Among 12 films that contain tin, we look for one with an ionisation energy of 8.56 eV, within 0.10 eV. Each candidate is calculated in turn with LDA in GPAW. Each crystal structure had been relaxed with r2SCAN beforehand.

Previous calculations supply the following values of band gap:

| candidate | crystal structure | film | band gap (eV) |
|---|---|---|---|
| GeSn2Te2Se(11-20) | P3m1 | 8.5 Å | 0.832 |
| ZrSnS4(110) | Imma | 5.1 Å | 1.133 |
| KSnAs(10-10) | P6_3mc | 7.1 Å | 0.363 |
| Si2Sn(100) | I-4m2 | 6.1 Å, H-capped | 0.911 |
| GeSnO4(100) | P-42_1m | 4.6 Å | 2.443 |
| SnPbTeS(100) | Pmmn | 8.7 Å | 0.459 |
| SnO2(001) | Fd-3m | 8.9 Å | 1.099 |
| ZnSn2O3(100) | C2/m | 13.3 Å | 1.639 |
| HfSnO4(001) | P2_1/c | 8.0 Å | 2.195 |
| Si5Sn(010) | Imm2 | 17.8 Å, H-capped | 0.449 |
| SnSeS(110) | Imma | 5.3 Å | 0.791 |
| SnC(110) | zinc blende | 5.4 Å, H-capped | 2.227 |

Previous work on films that contain tin shows that their band gaps and ionisation energies mostly increase together, which guides the selection. Starting with SnSeS(110), we obtain an ionisation energy of 5.59 eV. This is too low, so a crystal with a larger band gap is next: GeSnO4(100), with 2.443 eV. It gives 8.50 eV. This crystal is therefore the one sought, and the search ends after two runs.